For Na2FeO3 (Cmc2_1), the biaxial strain in the (001) plane is sought at which the mean nearest-neighbour distance comes to 1.918 Å, with a tolerance of 0.001 Å. Each run uses LDA+U as implemented in SIESTA. The available runs are restricted to the settings -0.5, 0, +0.5 and +1 %.

The initial run is made at -0.5 % and gives 1.913 Å. It is known that stretching a crystal usually moves its atoms apart. With the present value too low, the appropriate next setting is +0.5 %, and it gives 1.923 Å. A straight line through the last two runs reaches the target at about 0.00 %. The nearest available setting is 0 %, which gives 1.918 Å. The value is within the tolerance of the target, so the search stops here, after three runs in total.